At what pressure does the lattice parameter c of FeC5O5 (C2/c) come to 8.6051 Å, within a tolerance of 0.0300 Å? This is settled by calculations at the r2SCAN+D3(BJ) level in the unnamed plane-wave code. Calculations are, however, available only at 0, 1.5, 3 and 6 GPa, so the answer must be drawn from these settings alone.

We begin at 0 GPa, which gives 9.0970 Å.

3 GPa is the setting taken next. The reasoning is straightforward: the value is at present too high, and pressure usually shortens the lattice parameters. At 3 GPa the calculation gives 8.6044 Å.

With 8.6044 Å at 3 GPa, the target of 8.6051 Å is met, after two runs.